The aim of this search is a formation energy of 0.17 eV/atom within 0.02 eV/atom among 9 crystals that contain tin. The formation energy of each candidate was calculated individually with PBEsol in VASP.

The table below gives the known mean atomic mass for every candidate.

| candidate | mean atomic mass (u) |
|---|---|
| Li2Ag4GeSn (P4/mmm) | 80 |
| Ni2Sn (P6_3/mmc) | 79 |
| In3Au2Sn (R-3m) | 143 |
| Cd3SnTe2Se2 (C2/m) | 109 |
| BeSnSeS (P3m1) | 60 |
| CuSn8Sb (C222) | 113 |
| MgSn2As2 (R-3m) | 82 |
| Sn6BiAs3 (R-3m) | 115 |
| Zr2HfSnTe2O6 (Fmm2) | 69 |

Earlier results for crystals that contain tin show that those with a higher mean atomic mass mostly have a higher formation energy. I used this to guide the choice of the next candidate.

Starting with Li2Ag4GeSn, I obtain -0.22 eV/atom. Because this is too low, I picked MgSn2As2 next, with a higher mean atomic mass (82 u). The calculation yields -0.25 eV/atom. Against the rule of thumb, MgSn2As2 moved the result away from the target. The mean atomic mass evidently does not determine the outcome alone, and the search continued. To raise the result, I turned to Cd3SnTe2Se2, which has a higher mean atomic mass of 109 u. Its result is -0.37 eV/atom. This does not follow the rule of thumb: Cd3SnTe2Se2 lies further from the target. The mean atomic mass alone therefore does not decide the result, and I continued. Since the result falls short of the target, the next candidate has a higher mean atomic mass. I took Sn6BiAs3 (115 u) and obtained 0.17 eV/atom. This crystal is therefore the one I was looking for.